# Net spin moment per atom of Fe (bcc) as a function of thickness of a film with (001) faces

Calculations with VASP 6.6.1 at the PBE level are used to find the thickness of a film with (001) faces at which Fe (bcc) has a net spin moment per atom of 2.45 μB ± 0.02 μB. The permitted settings are 5.7, 9.9, 14.2 and 18.4 Å. No other values can be requested.

A first calculation at 18.4 Å gives 2.38 μB. Result of the first run, at an extreme setting: too low. Settings on one side are therefore excluded, and 14.2 Å is run next. It gives 2.44 μB. This is within the tolerance, and the search ends.